For CrWN (P4/nmm), the strain along [110] under uniaxial stress yielding a density of 12.72 g/cm³ to within 0.01 g/cm³ is sought. PBE calculations with Quantum ESPRESSO are used for this purpose. Calculations were restricted to -1, 0, +1 and +2 %.

The first run, at 0 %, gives 12.82 g/cm³. +1 % was tried next, because the value so far was too high and stretching a crystal usually lowers its density. It gave 12.75 g/cm³. The direction is confirmed but the distance is too short, so the next run is placed at +2 %. It results in 12.68 g/cm³. No setting meets the tolerance. The neighbouring settings +1 % and +2 % give results either side of the target of 12.72 g/cm³, but neither lies close enough. The nearer is +1 %, with 12.75 g/cm³, and a straight line between the two results reaches 12.72 g/cm³ at about +1.4 %.

A complete list of the runs, in order of execution, is provided in the following table.

```
strain (%)  density (g/cm³)
0                     12.82
1                     12.75
2                     12.68
```